### Choosing one of the crystals that contain bismuth by its formation energy

In this part I wanted to find out which of 11 crystals that contain bismuth has a formation energy of -2.5789 eV/atom, within 0.1000 eV/atom. I calculated the formation energy for one candidate at a time with r2SCAN in the unnamed code. I started from earlier calculations of the volume per atom, which I collected for all candidates in this table:

<table>
<tr><th>candidate</th><th>structure</th><th>volume per atom (Å³)</th></tr>
<tr><td>Al2GaBiSb4</td><td>P-4m2</td><td>32.5</td></tr>
<tr><td>Al2BiAs</td><td>P3m1</td><td>27.2</td></tr>
<tr><td>Mg2Bi</td><td>P6/mmm</td><td>25.9</td></tr>
<tr><td>NaBiS2</td><td>P4/mmm</td><td>22.8</td></tr>
<tr><td>LiTi2BiO6</td><td>P4/mmm</td><td>11.5</td></tr>
<tr><td>Ca4BiAsO</td><td>I4mm</td><td>24.8</td></tr>
<tr><td>K2ZnCdBi2</td><td>P-6m2</td><td>35.6</td></tr>
<tr><td>Ca3TiBi2C</td><td>P-6m2</td><td>26.0</td></tr>
<tr><td>LaAl2BiO6</td><td>R32</td><td>10.8</td></tr>
<tr><td>Ba2NbBiO6</td><td>Amm2</td><td>16.9</td></tr>
<tr><td>Al4In2BiAs4P</td><td>P3m1</td><td>25.5</td></tr>
</table>

For crystals that contain bismuth, earlier results suggest that the formation energy is mostly higher when the volume per atom is larger. I used this rule to pick candidates.

I began the search with Al2GaBiSb4 and obtained -0.0710 eV/atom. The value was too high. I therefore picked Ba2NbBiO6, with a smaller volume per atom of 16.9 Å³, and got -2.6011 eV/atom. That meets the target of -2.5789 eV/atom within the tolerance, so this is the crystal I wanted, found after two runs.